The aim is to find the biaxial strain in the (001) plane at which Co3NiSi8 (C2/m) has a strain normal to the plane of -0.535 %, within 0.100 %. Method: MACE-MPA-0 in MACE. The search is limited to -1, -0.5, +0.5 and +1 %, as runs at other settings are not possible.

The search starts at -1 %, with a result of 1.193 %.

So far the result is too high. Because a crystal that is stretched in a plane usually gets thinner across it, the search moves to +0.5 %, which gives -0.574 %. Close enough to the target. Search finished after two runs.